## Finding the biaxial strain in its plane that gives VSnSe4 (single layer) a target work function

For VSnSe4 (single layer), we look for the biaxial strain in its plane that gives a work function of 5.76 eV within 0.01 eV, using PW91 calculations in SIESTA 5.4.2. We restrict the calculations to the settings -0.75, 0, +0.75 and +1.5 %, since the setup admits no others.

Starting at 0 %, we find 5.68 eV. This is too low, and one run does not show which way to go, so we make a second run at +1.5 %. It gives 5.76 eV. That meets the tolerance, so no further run is needed.